At which pressure does the volume per atom of CdCu2SnTe4 (I-42m) reach 29.3 Å³, within 0.1 Å³? PET-OMAD-S calculations in UPET answer this. Calculations are available only at 0, 0.5, 1 and 1.5 GPa.

The search starts at 0 GPa, which gives 29.6 Å³. The current value is too high, and pressure lowers the volume per atom. This points to 1 GPa as the next setting. It gives 29.0 Å³. The linear estimate from the last two runs is about 0.50 GPa. The closest setting available is 0.5 GPa, which gives 29.3 Å³. This is within the tolerance, so the search ends.